Target: pressure of 19 GPa for Cu (fcc), within 1 GPa. Setting to vary: isotropic strain. Calculations with r2SCAN in the unnamed code. Settings are limited to -3, -2.5, -2, -1.5, -1 and −0.5 %. Other values cannot be run.

First run at −2 %: 12 GPa. The result is too low. From physics, compressing the lattice raises the pressure. So the search goes to −2.5 %. It gives 15 GPa. A line through the last two points hits the target near −3.17 %. Closest option is −3 %. Got 19 GPa. This meets the target of 19 GPa. Done after three runs.

The runs above, listed in order:

| strain (%) | pressure (GPa) |
|---|---|
| −2 | 12 |
| −2.5 | 15 |
| −3 | 19 |